# Determination of the pressure that yields a prescribed band gap in SnPbB12 (P4/mmm)

The pressure at which the band gap of SnPbB12 (P4/mmm) reaches 0.91 eV, within 0.01 eV, is sought here by calculations with PBE in GPAW. The settings considered here are restricted to 0, 3, 6 and 12 GPa.

A first calculation at 0 GPa gives 0.83 eV. The first calculation used the setting at one end of the range and gave a value below the target. The search was accordingly restricted to the remaining side, where 6 GPa yielded 0.87 eV. A straight line through the last two runs reaches the target at about 12.0 GPa. The nearest available setting, 12 GPa, gives 0.91 eV. The target is thus reached within the tolerance, and the search was completed after three runs.